We searched 14 crystals of space group Cmc2_1 for a band gap of 5.1 eV (tolerance 0.2 eV), calculating one candidate after another with LDA in VASP.

From earlier calculations, the candidates have the following volumes per atom:

| candidate | volume per atom (Å³) |
|---|---|
| Na2GeO3 | 13.20 |
| TiNbMn2Fe2 | 11.92 |
| WP2 | 14.37 |
| GaInTe3 | 30.44 |
| MgTiSnO5 | 11.93 |
| Si2N2O | 11.83 |
| MoP2 | 14.25 |
| LiSi2N3 | 9.53 |
| MgZrTiO5 | 12.03 |
| LaTaO4 | 13.17 |
| LaSbO4 | 13.26 |
| LuTaO4 | 12.65 |
| MgZn2O3 | 11.45 |
| K2Se3 | 27.34 |

Going by earlier results for crystals of space group Cmc2_1, candidates with a larger volume per atom should mostly have a smaller band gap, so the choice is made on that basis.

We began with MgZrTiO5, which gives 3.3 eV. The value is too low, so the next candidate, LiSi2N3, has a smaller volume per atom (9.53 Å³). It yields 5.0 eV. That identifies the crystal sought, and no further candidates are needed.